Searching crystals that contain molybdenum for one with the wanted Fermi velocity

The question was which of these 12 crystals that contain molybdenum reaches a Fermi velocity of 4.2 ×10⁵ m/s, give or take 0.2 ×10⁵ m/s. I worked through them one by one with SCAN in VASP.

Here is the mean nearest-neighbour distance for each candidate, taken from earlier calculations:

\begin{tabular}{lrr}
\hline
candidate & structure & mean nearest-neighbour distance (Å) \\
\hline
WMo & Cmme & 2.715 \\
W2Mo & I4/mmm & 2.717 \\
Pt2Mo & I4/mmm & 2.715 \\
WMo2 & CdI2 type & 2.720 \\
VMoN2 & Pmm2 & 2.105 \\
NbMo & Cmmm & 2.774 \\
VMoC2 & R-3m & 2.106 \\
NiMo3 & Cu3Au type & 2.717 \\
ZrMoSi2 & Pmm2 & 2.634 \\
MoP & WC type & 2.448 \\
NbWMo & P3m1 & 2.754 \\
WMo & Cmmm & 2.728 \\
\hline
\end{tabular}

I chose with one rule in mind: for crystals that contain molybdenum, earlier results show the mean nearest-neighbour distance and the Fermi velocity mostly rise together, so a larger mean nearest-neighbour distance points to a higher Fermi velocity.

I began with WMo (Cmme) and found a Fermi velocity of 7.8 ×10⁵ m/s.

Too high. Next I took MoP, whose mean nearest-neighbour distance is smaller (2.448 Å), and got 6.6 ×10⁵ m/s.

That was too high. I tried VMoC2 next, with a mean nearest-neighbour distance of 2.106 Å, which is smaller, and found 5.3 ×10⁵ m/s.

The result exceeded the target, and a candidate with a smaller mean nearest-neighbour distance was chosen, VMoN2 at 2.105 Å. This gave 3.9 ×10⁵ m/s.

I've now made four runs in total and found no crystal that fits. Given the rule I followed in choosing candidates, the results point to a mean nearest-neighbour distance somewhere from 2.105 Å to 2.106 Å, yet no remaining candidate sits in that interval. VMoN2 came nearest, with 3.9 ×10⁵ m/s.